Search over the pressure for NbN (WC type), target lattice parameter c 2.887 Å, tolerance 0.001 Å. Method PET-OMat-S, program UPET. Runs can be set up at 0, 1.5, 3 and 4.5 GPa. Intermediate settings are not possible.

First run at 0 GPa: 2.894 Å.

Value too high at this point. Because pressure usually shortens the lattice parameters, the correction points toward 1.5 GPa. Run at 1.5 GPa: 2.890 Å.

The last two runs, joined by a straight line, put the target near 2.6 GPa. At 3 GPa, the nearest setting, the result is 2.887 Å.

Search complete after three runs: 3 GPa, with 2.887 Å.